## Screening crystals that contain germanium for a chosen maximum zone-centre phonon frequency without LO shift

With PET-OMat-S in UPET, the maximum zone-centre phonon frequency without LO shift of 10 crystals that contain germanium is calculated in turn to find one within 30 cm⁻¹ of 261 cm⁻¹.

Each candidate comes with a known mean atomic mass, listed below.

| candidate | structure | mean atomic mass (u) |
|---|---|---|
| ZrWGe2 | Immm | 105.08 |
| Si3Ge3N8 | C2 | 29.59 |
| GePb | zinc blende | 139.91 |
| GeSn5N8 | R-3m | 55.59 |
| BeGeP2 | I-42d | 35.90 |
| W2Si3Ge | Amm2 | 87.43 |
| V2GeSnH2 | Pmm2 | 49.21 |
| BaNi2GePb | I4mm | 106.91 |
| IrRuSiGe | Pmn2_1 | 98.50 |
| V2SiGe | Pmc2_1 | 50.65 |

Among crystals that contain germanium, a higher mean atomic mass mostly goes with lower values of maximum zone-centre phonon frequency without LO shift, according to earlier results. The search uses this. First comes IrRuSiGe, which gives 384 cm⁻¹. The value is too high, so BaNi2GePb is tried next for its higher mean atomic mass of 106.91 u. It gives 245 cm⁻¹. Being close enough to 261 cm⁻¹, this crystal ends the search.